Exercise: search 13 crystals of two elements for a band gap of 3.01 eV. The tolerance is 0.20 eV. We calculate one candidate at a time with HSE06@PBE in GPAW. All crystal structures had been optimized with PBEsol before the calculations.

The following table lists the mean atomic mass of each candidate, which is known beforehand.

```
candidate	structure	mean atomic mass (u)
LiH	rock salt	4.0
BeSe	zinc blende	44.0
SiO2	P6_3/mmc	20.0
NaCl	rock salt	29.2
Al2Se3	P6_1	58.2
MgSe	wurtzite	51.6
SnO2	Imma	50.2
CaC2	I4/mmm	21.4
MgO	rock salt	20.2
CO2	C2/c	14.7
SiO2	Cmce	20.0
CS2	Ima2	25.4
Al2O3	R-3c	20.4
```

Earlier results give us a guide for crystals of two elements. In them, the mean atomic mass and the band gap mostly move in opposite directions. So a higher mean atomic mass points to a smaller band gap.

A first calculation for BeSe yields a band gap of 3.44 eV.

This is too high. So we choose a crystal with a higher mean atomic mass: SnO2, with 50.2 u. It gives 3.48 eV.

For SnO2, the value went the wrong way. So the mean atomic mass does not fully determine the outcome. The search goes on. We are above the target. We therefore move to a higher mean atomic mass. The candidate MgSe has 51.6 u and gives 3.56 eV.

With MgSe, the search took a step backwards. The mean atomic mass is evidently not the only influence. We keep searching. We are above the target. We therefore move to a higher mean atomic mass. The candidate Al2Se3 has 58.2 u and gives 3.05 eV.

The tolerance is met. We have found the crystal after four runs.